Target: formation energy of −1.77 eV/atom, tolerance 0.04 eV/atom, among 9 crystals that contain sulfur. Formation energy is computed per candidate, using RPA@r2SCAN in VASP. The crystal structures used here had been relaxed with HSE06.

Known mean atomic mass for each candidate:

| candidate | structure | mean atomic mass (u) |
|---|---|---|
| Al2AgAuS4 | P3m1 | 60.9 |
| AgAsSeS | R3m | 73.5 |
| AlCdPS | R3m | 50.6 |
| MgS | NiAs type | 28.2 |
| AlAuS2 | P3m1 | 72.0 |
| MgS | wurtzite | 28.2 |
| AlAgS2 | P3m1 | 49.7 |
| ScCuS2 | R-3m | 43.2 |
| AlGaAg2S4 | P3m1 | 55.1 |

Guide for the selection: in earlier results for crystals that contain sulfur, mean atomic masses and formation energies mostly rise together. Starting point AlAgS2, result −0.97 eV/atom. The result is above target, so MgS (NiAs type), with a lower mean atomic mass of 28.2 u, is next. It gives −1.80 eV/atom. This crystal is the one the search was looking for.